Among 16 crystals of three elements, one is sought with a minimum direct gap of 3.63 eV, within 0.10 eV. Since each minimum direct gap must be calculated with LDA in GPAW, the candidates are taken one by one. The calculations use structures that had previously been relaxed with PBEsol. The table below lists the candidates together with their mean atomic mass, which is already known.

```
candidate	mean atomic mass (u)
Pb5Te3Se2 (C2/m)	157.7
CsNaCl2 (Cmcm)	56.7
Zr4HfO10 (I4/m)	46.9
ScAlO3 (R3c)	24.0
NbBiO4 (Cmmm)	61.0
HfTi3O8 (Immm)	37.5
Si4SnC5 (P3m1)	29.1
Ga4GeO8 (C2/m)	36.9
Mg6SeS5 (P3m1)	32.1
LiGaO2 (R3m)	27.2
AlGa5N6 (Pm)	38.3
MgAl2O4 (R3m)	20.3
WMoS6 (P2_1)	59.0
Rb2SeBr6 (Fm-3m)	81.0
NaSbO3 (R-3)	38.5
Ca4Bi2O (I4/mmm)	84.9
```

For crystals of three elements, earlier results indicate that a higher mean atomic mass mostly goes with a smaller minimum direct gap, and the choice of candidates is guided by this. The search opens with MgAl2O4. Its minimum direct gap is 4.55 eV. The result exceeds the target. The next candidate therefore has a higher mean atomic mass: Zr4HfO10 (46.9 u), which gives 3.61 eV. This crystal is therefore the one that was sought, and the search ends here.